Among 12 crystals that contain tin, which one has a Young's modulus of 134.33 GPa, within 9.00 GPa? We calculate the Young's modulus one candidate at a time with PBEsol in VASP. To start with, this is the mean nearest-neighbour distance of each candidate from earlier calculations:

```
candidate      structure  mean nearest-neighbour distance (Å)
GeSnO4            I4_1md                                1.914
CsSnICl2          P4/mmm                                3.065
Sn4Te3Se           Pm-3m                                3.101
CdSn2Cl6           P-31m                                2.680
SnSiO4            I4_1md                                1.813
Sn3TeSeS              Cm                                2.915
Ag2Sn       antifluorite                                2.775
Ca2TiSnO6         P4/mmm                                2.096
Co2AuSn           P4/mmm                                2.660
Cu3Pd3Sn2          P-6m2                                2.684
SnPbSe2             R-3m                                2.997
CuAuPd4Sn2          Pmmm                                2.768
```

What guides the choice is a trend in earlier results for crystals that contain tin: where the mean nearest-neighbour distance is larger, the Young's modulus is mostly lower. Beginning with Sn3TeSeS, we get a Young's modulus of 74.55 GPa. Since that is too low, Co2AuSn, with a smaller mean nearest-neighbour distance of 2.660 Å, is next. Result: 201.29 GPa. A straight line through the last two results puts the target at a mean nearest-neighbour distance of about 2.795 Å. Among the candidates left, Ag2Sn comes nearest with 2.775 Å, and it gives 8.53 GPa. Drawing a straight line through the last two points, the target should sit near a mean nearest-neighbour distance of 2.700 Å. The closest remaining candidate is Cu3Pd3Sn2, at 2.684 Å, which gives 128.52 GPa. So the search stops here, since this crystal is the one we were after, found after four runs.